The aim here is to find the thickness of a film with (001) faces at which the net spin moment per atom of Fe (bcc) equals 2.79 μB to within 0.02 μB. The calculations use PBE as implemented in GPAW. Calculations are available only at 4.2, 7.1, 9.9 and 12.7 Å.

At 9.9 Å, the starting point, the value is 2.55 μB. A value below the target after one run leaves the direction open, so the next run is placed at 12.7 Å. The result is 2.45 μB. Since the step took the result further from the target, the next run goes the opposite way, to 4.2 Å. The result is 2.79 μB. This lies within the tolerance, and the search ends after three runs.